We look for the pressure at which Si3Ge5 (P3m1) has a mean nearest-neighbour distance of 2.354 Å. A deviation of up to 0.003 Å is accepted. Each run is a PET-MAD-S 1.6 calculation with UPET 0.3.1. Only the settings 0, 2, 4 and 6 GPa are available for runs.

At 0 GPa, the first calculation gives 2.406 Å. The search stands at a value that is too high. It is known that pressure usually brings the atoms closer together. Following that, the next setting is 2 GPa. It gives 2.386 Å. From a linear estimate, the target lies at about 5.2 GPa. We pick 6 GPa, the nearest available setting, and get 2.353 Å. This value is close enough to the target of 2.354 Å. The search took three runs.